Using PBEsol in VASP 6.6.1, I vary the share of Rh replaced by Ru until the lattice parameter a of Rh (fcc) is 3.7747 Å to within 0.0005 Å. For this, I am restricted to runs at 0, 25, 50, 75 and 100 %.

The first run, at 0 %, gives 3.7792 Å.

My starting point was already at the end of the range, and the result there was too high. That leaves only one direction to go, so the next run was 25 %, which gave 3.7748 Å.

Close enough to 3.7747 Å. Search done.